I search for the biaxial strain in the (001) plane that gives TiGeO4 (Cmmm) a strain normal to the plane of -0.4 %, within 0.1 %. The runs use optB88-vdW in CP2K 2026.2. The available runs cover -1.6, -0.8, +0.8 and +1.6 %, with nothing in between.

I start at +1.6 % and get -0.9 %. The value so far is too low. Since a crystal that is stretched in a plane usually gets thinner across it, I move to +0.8 %, which gives -0.4 %. This lies within the tolerance, so I stop the search.